The question here is at which biaxial strain in the (0001) plane the density of ScGa2InO6 (R3) reaches 5.70 g/cm³, within 0.01 g/cm³, and calculations with MACE-MPA-0 in MACE are used to answer it. At our disposal are runs at the settings 0, +0.75, +1.5 and +2.25 % and at no others, and it is within this set that the answer has to be found.

The search opens with a run at 0 %, which gives 5.86 g/cm³.

It is known that stretching a crystal usually lowers its density. With the current value too high, this fixes the side on which the search must continue, and the run with +1.5 % returned 5.75 g/cm³.

Drawing a straight line through the last two points, one expects the target near +2.18 %. The run at +2.25 %, the nearest setting to this, yields 5.70 g/cm³.

This meets the target 5.70 g/cm³ within the tolerance, which concludes the search after three runs.